LaYAl2O6 (R32): determination of the shear strain between [1-100] and [0001] that yields a specified minimum direct gap

At which shear strain between [1-100] and [0001] does LaYAl2O6 (R32) attain a minimum direct gap of 6.741 eV, within 0.050 eV? The question was addressed by a series of HSE06@PBE calculations in GPAW 26.7.0. The geometries were taken from an earlier relaxation with PBE. Of all conceivable settings, runs are possible only at 0, +1.8, +3.6 and +5.4 %.

The first run, at +5.4 %, gave 5.769 eV. A value that was too low was obtained with the first run, which used an extreme setting. Settings on one side only are left to be tried. +3.6 % was run next and yielded 5.905 eV. The change was in the right direction but insufficient, and +1.8 % was therefore tried next, yielding 6.042 eV. The step was too small. A run further along, at 0 %, resulted in 6.721 eV. The required value of 6.741 eV is reproduced within the tolerance. No further settings were tried.

The runs are summarised below in chronological order.

| strain (%) | minimum direct gap (eV) |
|---|---|
| 5.4 | 5.769 |
| 3.6 | 5.905 |
| 1.8 | 6.042 |
| 0 | 6.721 |